### Setting biaxial strain in the (010) plane to reach a given density in Ba2SrTi3O9 (Cmm2)

Target: density of Ba2SrTi3O9 (Cmm2) at 5.98 g/cm³ ± 0.02 g/cm³. Variable: biaxial strain in the (010) plane. Method PBEsol, program Quantum ESPRESSO 7.5. Runs are available only at -3.6, -2.4, -1.2 and 0 %.

At 0 %: 5.79 g/cm³. Because stretching a crystal usually lowers its density, a value that is too low calls for a step toward -2.4 %. Run at -2.4 %: 5.99 g/cm³. -2.4 % gives 5.99 g/cm³, which meets the target of 5.98 g/cm³. Two runs in total. For reference: 5.98 g/cm³ exactly at about -2.28 % (interpolated).